## Selecting from crystals of space group P2_1 that contain nitrogen by band gap

The target is a band gap of 1.15 eV within 0.20 eV. Candidates are 9 crystals of space group P2_1 that contain nitrogen, calculated successively with r2SCAN in GPAW.

Known values of mean atomic mass for all candidates are given below.

```
candidate	mean atomic mass (u)
Mg2SiGeN4	26
Pt2BiN3	107
Zn3MoN4	44
Zn2SiGeN4	36
SiGeN2O	29
Pt2PN3	77
HfNbNO3	56
Pt2SbN3	92
TiSiN2O	24
```

Earlier results show that crystals of space group P2_1 that contain nitrogen with a higher mean atomic mass mostly have a smaller band gap. The selection follows this trend. The calculation begins with Mg2SiGeN4 and yields 4.11 eV. Too high. A higher mean atomic mass is needed, so Pt2PN3 (mean atomic mass 77 u) is calculated, giving 0.32 eV. Too low. A lower mean atomic mass is needed, so HfNbNO3 (mean atomic mass 56 u) is calculated, giving 2.89 eV. No untried candidate has a mean atomic mass between 56 u and 77 u, the interval implied by the results so far and by the rule guiding the search. The search therefore ends without a match. The closest result is 0.32 eV, for Pt2PN3.